The density of CuSn (NiAs type) as a function of share of Cu replaced by Au

The goal is a density of 8.008 g/cm³ for CuSn (NiAs type), with a tolerance of 0.200 g/cm³. We vary the share of Cu replaced by Au and calculate each case with PET-MAD-S 1.6 in UPET. Not every setting can be computed. The runs are limited to 0, 25, 50, 75 and 100 %.

We start at 50 %. The result is 9.979 g/cm³.
Too high. Since one run gives no direction, the next run is at 75 %, and it yields 10.725 g/cm³.
The last step went the wrong way. The next run is on the other side, at 0 %, and gives 8.099 g/cm³.
The run at 0 % gives 8.099 g/cm³, which is close enough to 8.008 g/cm³. The search ends after three runs.